To find a crystal with an electron affinity of 1.17 eV (tolerance 0.09 eV) among 12 films with (010) faces, we calculated candidates individually with PBEsol in VASP.

Values of the band gap from earlier calculations are available for all candidates and are collected in the table below.

| candidate | crystal structure | film | band gap (eV) |
|---|---|---|---|
| ZnHg2Te2S(010) | Imm2 | 6.6 Å | 0.541 |
| Ga5InP6(010) | Cm | 5.8 Å | 0.311 |
| Na2Zn2S3(010) | P2_1/c | 10.6 Å | 2.335 |
| Na2ZnSnO4(010) | C2/m | 6.3 Å | 1.264 |
| CaH2(010) | Pnma | 5.3 Å | 3.157 |
| Al2O3(010) | Pbcn | 9.6 Å | 2.514 |
| GaIn3N4(010) | Cm | 6.9 Å | 0.684 |
| V2CdO6(010) | C2/m | 5.3 Å | 2.107 |
| SiGe2Sn(010) | Fmm2 | 4.9 Å, H-capped | 1.309 |
| Mg4TeSe3(010) | Cm | 10.8 Å | 2.528 |
| Mg3Cd2O5(010) | Immm | 6.7 Å | 1.656 |
| Al3GaP4(010) | Cm | 7.7 Å | 1.794 |

Guided by earlier results for films with (010) faces, candidates were chosen on the basis that a larger band gap mostly goes with a smaller electron affinity among them. With V2CdO6(010) as the first candidate, the electron affinity is 4.90 eV. With the value above the target, we turned to CaH2(010), whose band gap is larger at 3.157 eV, giving 1.15 eV. Since its value matches the target of 1.17 eV within the tolerance, this crystal is the one that was looked for.